**Searching crystals of two elements for a chosen maximum zone-centre phonon frequency without LO shift**

The search ran over 12 crystals of two elements, looking for a maximum zone-centre phonon frequency without LO shift of 136.47 cm⁻¹ within 10.00 cm⁻¹. Candidates were calculated one after another with CHGNet 0.3.0 in the chgnet package.

The table below gave the mean atomic mass of each candidate, known before the search started.

```
candidate	structure	mean atomic mass (u)
FeCo	CsCl type	57.4
TaSi	rock salt	104.5
RhBi	NiAs type	155.9
LaAu2	P6/mmm	177.6
TaB	rock salt	95.9
TiW	Cmmm	115.9
Si7Sn	R3	39.4
YPt2	cubic Laves	159.7
TiO2	rutile	26.6
ScRu	CsCl type	73.0
YCo2	cubic Laves	68.9
GePb	zinc blende	139.9
```

We relied on a trend from earlier results for crystals of two elements: a higher mean atomic mass mostly came with a lower maximum zone-centre phonon frequency without LO shift.

The search began with FeCo, at 192.72 cm⁻¹. That was too high, so the next crystal had a higher mean atomic mass. It was ScRu, with 73.0 u, and it gave 95.50 cm⁻¹. Joining the last two results with a straight line, we put the target at a mean atomic mass of roughly 66.4 u. We took YCo2, the closest one left at 68.9 u, and got 135.68 cm⁻¹. That result met the target, and we were done after three runs.